**Reaching a target density in ZrSO (P-4m2) by adjusting the pressure**

Using PBEsol in VASP, we look for the pressure that brings the density of ZrSO (P-4m2) to 5.037 g/cm³, with a tolerance of 0.060 g/cm³. The available settings are limited to 0, 5, 10 and 15 GPa.

The first run, at 0 GPa, gives 4.072 g/cm³. Our current value is too low, and pressure raises the density. The search therefore moves to 10 GPa, which gives 5.038 g/cm³. The result is close enough to the target, so we are done after two runs. An interpolation between the runs puts exactly 5.037 g/cm³ at about 9.99 GPa.